This search looks for the isotropic strain that brings the volume per atom of Cs2AgBiBr6 (Fm-3m) to 34.10 Å³ (tolerance 0.20 Å³). Calculations use LDA in the unnamed code. The available settings are limited to 0, +0.75, +1.5, +2.25 and +3 %, and the answer must be sought among these.

The first run, at 0 %, gives 33.24 Å³.

+0.75 % is the next setting to try, since the current value is too low and a stretched lattice has more volume per atom. It comes out at 34.00 Å³. This falls within the tolerance of the target, and the search ends after two runs.